This section shows how the biaxial strain in the (001) plane needed for a mean nearest-neighbour distance of 2.404 Å in FeCo2Ni (P4/mmm) can be found by calculation. We accept a deviation of 0.001 Å and use SevenNet-0 in SevenNet. In the present case, a calculation can be run at 0, +1.2, +2.4 and +3.6 % only.

A first calculation is made at 0 %. The result is 2.397 Å. The value so far is too low. We know that stretching a crystal usually moves its atoms apart, so the next setting to try is +1.2 %. It gives 2.401 Å.

A linear estimate from the last two runs places the target near +2.1 %. The closest setting we can use is +2.4 %, and there the result is 2.404 Å. The value agrees with the target of 2.404 Å within the tolerance, which concludes the search after three runs.

The following table summarizes the runs discussed so far, arranged in the sequence in which they were performed.

| strain (%) | mean nearest-neighbour distance (Å) |
|---|---|
| 0 | 2.397 |
| 1.2 | 2.401 |
| 2.4 | 2.404 |